The question is at which biaxial strain in the (100) plane the density of RbLaSn2O6 (P4/mmm) reaches 6.48 g/cm³, within 0.01 g/cm³. I answer it with MACE-MPA-0 calculations in MACE 0.3.16. Keep in mind that the setup allows -0.75, 0, +0.75 and +1.5 % and nothing else.

Starting at 0 %, I get a value of 6.62 g/cm³.

The value so far is too high. Since stretching a crystal usually lowers its density, I move to +1.5 %, which gives 6.48 g/cm³. That settles it: +1.5 % gives 6.48 g/cm³, within range of 6.48 g/cm³.